Finding the biaxial strain in the (0001) plane at which Al2PN (P3m1) reaches a given mean nearest-neighbour distance

At which biaxial strain in the (0001) plane does Al2PN (P3m1) have a mean nearest-neighbour distance of 2.0095 Å, within 0.0010 Å? The calculations below, done with r2SCAN in VASP, answer this. We can only run the calculations at -2, -1, 0, +1 and +2 %.

I started at 0 %, which gives 2.0216 Å. The value so far is too high. Since stretching a crystal usually moves its atoms apart, the next run was −2 %, which gave 2.0094 Å.

That is close enough to 2.0095 Å, so no further runs are needed. Between the runs, interpolation gives 2.0095 Å at about −1.98 %.